# Screening films that contain molybdenum for a given ionisation energy

Here we search 13 films that contain molybdenum for an ionisation energy of 3.68 eV within 0.10 eV. We run r2SCAN calculations in the unnamed plane-wave code, one candidate after the other.

For each candidate, the mean nearest-neighbour distance is known from previous calculations. We list these values first.

| candidate | crystal structure | film | mean nearest-neighbour distance (Å) |
|---|---|---|---|
| NiMoO4(110) | Cmcm | 14.1 Å | 1.794 |
| CaMoO4(101) | I4_1/a | 9.5 Å | 1.864 |
| MoBiF6(10-10) | R-3 | 4.9 Å | 2.067 |
| BaMo3Te3(0001) | P6_3/m | 4.6 Å | 2.745 |
| SrMoO4(001) | I4_1/a | 12.2 Å | 1.902 |
| MgMoN2(11-20) | P6_3/mmc | 7.2 Å | 2.006 |
| HfMoN2(11-20) | P-6m2 | 4.5 Å | 2.051 |
| Cs2TlMoF6(110) | Fm-3m | 10.1 Å | 2.298 |
| MoPbO4(001) | I4_1/a | 9.0 Å | 1.901 |
| In2MoO6(001) | P4_2/mnm | 19.3 Å | 1.962 |
| WMoN2(11-20) | P3m1 | 5.9 Å | 1.962 |
| BaMoO4(001) | I4_1/a | 9.5 Å | 1.929 |
| InMo3Te3(0001) | P6_3/m | 9.2 Å | 2.762 |

The search is guided by a trend seen in earlier results for films that contain molybdenum, where a larger mean nearest-neighbour distance mostly goes with a lower ionisation energy.

For WMoN2(11-20), our first candidate, the calculation gives 4.10 eV. Since we are above the target, we move to a larger mean nearest-neighbour distance. The candidate is HfMoN2(11-20) (2.051 Å), and it gives 3.62 eV. So this crystal fits the target within the tolerance, and we stop here.